# How the biaxial strain in the (0001) plane is chosen to give GaIn3Se3S (P3m1) a wanted mean nearest-neighbour distance

For GaIn3Se3S (P3m1), a mean nearest-neighbour distance of 2.5596 Å is wanted, with a tolerance of 0.0020 Å. The biaxial strain in the (0001) plane is changed from run to run, and the mean nearest-neighbour distance is calculated each time with PBE+D3(BJ) in VASP 6.6.1. Calculations can be run only at the following settings: -4.5, -3, -1.5 and 0 %.

At 0 %, the first run gives 2.5846 Å.
A value that is too high has been obtained. As stretching a crystal usually moves its atoms apart, the next run is made at -3 %. This run yields 2.5583 Å.
The required accuracy has been reached, and the search is finished with two runs.
If the runs are interpolated, exactly 2.5596 Å would be reached at about -2.85 %.